Finding the strain along [100] under uniaxial stress that gives Si2Ge (Cm) the wanted volume per atom

Goal: find the strain along [100] under uniaxial stress at which the volume per atom of Si2Ge (Cm) is 20.86 Å³, give or take 0.02 Å³. The calculations are done with PET-MAD-S 1.6 in UPET 0.3.1. The available settings are -2, -1, 0, +1 and +2 %, and no others can be run.

At −2 %, the first calculation gives 20.75 Å³. Running 0 % next gives 20.97 Å³. The choice of side comes from the fact that stretching a crystal usually gives it more volume, and the value before it was too low. From a straight line through the last two points, the target should be at roughly −1.0 %. At −1 %, the nearest setting, we get 20.86 Å³. This is close enough to the target of 20.86 Å³, which ends the search after three runs.

For reference, this is the full list of runs, oldest first:

\begin{tabular}{lr}
\hline
strain (\%) & volume per atom (Å³) \\
\hline
-2 & 20.75 \\
0 & 20.97 \\
-1 & 20.86 \\
\hline
\end{tabular}